**Finding the thickness of a film with (11-20) faces that gives MgZn3Se2S2 (P3m1) a set minimum direct gap**

This section looks at the minimum direct gap of MgZn3Se2S2 (P3m1). We look for the thickness of a film with (11-20) faces where it equals 3.015 eV, within 0.040 eV. All runs use PBEsol in Quantum ESPRESSO. Only the following settings are possible for the runs: 3.9, 5.9, 7.8 and 9.8 Å.

We start at 7.8 Å. The result is 2.403 eV.

That is too low. To find out which way to go, we make a second run at 5.9 Å. The result is 2.538 eV.

The last change was in the right direction. It was not enough, so we go on to 3.9 Å. This gives 3.006 eV.

This is within the tolerance of the target, so the search ends.

Every run from the steps above appears in the table below, with the first run at the top.

| thickness (Å) | minimum direct gap (eV) |
|---|---|
| 7.8 | 2.403 |
| 5.9 | 2.538 |
| 3.9 | 3.006 |